The aim is to find, among 10 crystals that contain magnesium, a crystal whose minimum direct gap equals 4.30 eV to within 0.10 eV. Candidates are evaluated successively by SCAN calculations with VASP. All calculations were performed on structures previously relaxed at the r2SCAN level. The mean atomic mass of each candidate, already known, is listed below.

```
candidate,mean atomic mass (u)
MgGeP2 (I-42d),39.7
MgPb2TeSe2 (I4/mmm),120.7
Mg4HfSnO8 (P2/m),37.3
K4MgAsP (R3m),40.9
MgZnCd2O4 (Cmc2_1),47.3
LaMgScO4 (Aem2),38.9
MgCdTe2 (R3m),98.0
MgCdSi2P4 (I-4),39.6
Mg2Zn3O5 (Cm),32.5
MgSe (rock salt),51.6
```

Among crystals that contain magnesium, previous calculations indicate that a higher mean atomic mass generally accompanies a smaller minimum direct gap, and the selection is made accordingly.

We begin with MgZnCd2O4, for which the minimum direct gap comes out as 0.95 eV.

The result being too low, the search proceeds to Mg4HfSnO8, whose mean atomic mass of 37.3 u is lower. It returns 4.24 eV.

Accordingly, this is the crystal in question, and the search ends here.